In this example we had 16 gallium-doped crystals and wanted to find one with a maximum gap near the Fermi level of 3.3 eV, within 0.2 eV. We calculated the maximum gap near the Fermi level with LDA in VASP 6.6.1, one candidate at a time.

The change in volume per atom of each candidate was already known from earlier calculations. We listed these values in the table below.

| candidate | crystal structure | defect | change in volume (%) |
|---|---|---|---|
| Al4InSbAs4 | Imm2 | Ga-doped, cell of 30 atoms | −0.144 |
| Si3N4 | I-43d | Ga-doped, cell of 28 atoms | 1.995 |
| MgZn2S3 | P3m1 | Ga-doped, +1% biaxial strain in the (0001) plane, cell of 24 atoms | 0.700 |
| Si3Ge3N8 | Pm | Ga-doped, cell of 28 atoms | 2.225 |
| SrLi2GeS4 | I-42m | Ga-doped, +0.8% biaxial strain in the (001) plane, cell of 32 atoms | −0.567 |
| Mg3Zn2O5 | C2/m | Ga-doped, cell of 30 atoms | 1.838 |
| NiSi3P4 | I-42m | Ga-doped, cell of 32 atoms | 0.677 |
| TiSiO4 | Cmmm | Ga-doped, cell of 24 atoms | −0.322 |
| Cd8Se3S5 | Pm | Ga-doped, cell of 32 atoms | −0.223 |
| ZnGeP2 | I-42d | Ga-doped, cell of 32 atoms | −0.111 |
| Al2O3 | C2/m | Ga-doped, cell of 30 atoms | 0.790 |
| InAlN2 | P3m1 | Ga-doped, cell of 36 atoms | 0.391 |
| SiGeO4 | Pc | Ga-doped, cell of 24 atoms | 2.371 |
| InAgO2 | R-3m | Ga-doped, cell of 28 atoms | −2.872 |
| K2PtS2 | Immm | Ga-doped, cell of 35 atoms | 0.762 |
| Si5GeN8 | I-4 | Ga-doped, cell of 28 atoms | 1.927 |

From earlier results we knew that, for gallium-doped crystals, the maximum gap near the Fermi level mostly rose with the change in volume per atom. So when we needed a larger maximum gap near the Fermi level, we looked at candidates with a larger change in volume per atom.

1. The search started with Ga-doped SiGeO4. The calculation gave 4.2 eV.
2. The last value was too high, so we looked for a smaller change in volume per atom. With 1.927 %, Ga-doped Si5GeN8 fit, and it gave 3.3 eV.

Since this matched the target of 3.3 eV closely enough, we had found the crystal we wanted.